## Screening films that contain cadmium by electron affinity

Which of 10 films that contain cadmium has an electron affinity of 5.2 eV, within 0.1 eV? To find out, I calculated the electron affinity of the candidates one at a time with PBE+D3(BJ) in SIESTA. The structures were not relaxed in these calculations but had been relaxed with PBEsol before.

Earlier calculations provide the band gap for all of the candidates, which I list here.

| candidate | crystal structure | film | band gap (eV) |
|---|---|---|---|
| CdHg4Te4Se(11-20) | R3m | 4.6 Å | 1.796 |
| MgCdSe2(110) | I-42d | 4.2 Å | 2.725 |
| Cd2AsBr(11-20) | P3m1 | 4.4 Å | 2.086 |
| Be2CdHgS4(11-20) | P3m1 | 5.6 Å | 2.254 |
| MgZn2CdO4(010) | Cm | 8.3 Å | 1.450 |
| MgCd4Se5(100) | I-4m2 | 8.6 Å | 1.795 |
| CdO(10-10) | wurtzite | 12.6 Å | 0.340 |
| HgCdTe2(11-20) | P3m1 | 9.2 Å | 1.523 |
| ZnCdHg4Se6(010) | Cm | 6.4 Å | 1.339 |
| CdSe(10-10) | wurtzite | 18.6 Å | 1.185 |

Earlier results for films that contain cadmium show that those with a larger band gap mostly have a smaller electron affinity. I used this to guide the choice of candidates. I began with HgCdTe2(11-20), whose electron affinity came out as 3.6 eV. That is too low, so I took a crystal with a smaller band gap next: CdO(10-10), with a band gap of 0.340 eV. It gave 5.2 eV. This is the crystal I was looking for, so the search ends here.